Screening of films that contain mercury for a given band gap

Task: find which of 10 films that contain mercury has a band gap of 1.6 eV, within 0.1 eV. The band gap is calculated for one candidate at a time with PBEsol in GPAW.

For each candidate, the mean nearest-neighbour distance from earlier calculations is as follows.

| candidate | crystal structure | film | mean nearest-neighbour distance (Å) |
|---|---|---|---|
| CaHgF4(010) | Cmmm | 11.1 Å | 2.2230 |
| Mg5Zn3Hg2O10(11-20) | – | 8 Å, Hg at the surface | 1.9175 |
| CdHgS2(100) | Pmn2_1 | 4.2 Å | 2.4417 |
| Ti6HgSn3Pb2(110) | – | 7 Å, Pb at the surface | 2.8439 |
| HgSnN2(11-20) | P3m1 | 5.3 Å | 2.0439 |
| Zn2CdHgS4(010) | Cm | 5.9 Å | 2.3235 |
| Rb3AuHg2S3(100) | – | 10 Å, Hg at the surface | 2.7931 |
| ZnCdHgTe3(010) | Imm2 | 4.5 Å | 2.6549 |
| LaHg2(11-20) | P6/mmm | 7.5 Å | 3.0577 |
| KMg3Hg2Bi3(100) | – | 7 Å, Hg at the surface | 3.0548 |

In earlier results for films that contain mercury, mean nearest-neighbour distances and band gaps mostly moved in opposite directions: a larger mean nearest-neighbour distance, a smaller band gap. This trend guides the selection here.

Starting with HgSnN2(11-20), the calculated band gap is 0.3 eV.

Since the result is below target, Mg5Zn3Hg2O10(11-20) is chosen for its smaller mean nearest-neighbour distance of 1.9175 Å. It gives 1.7 eV.

This is the crystal that was looked for, and the search ends.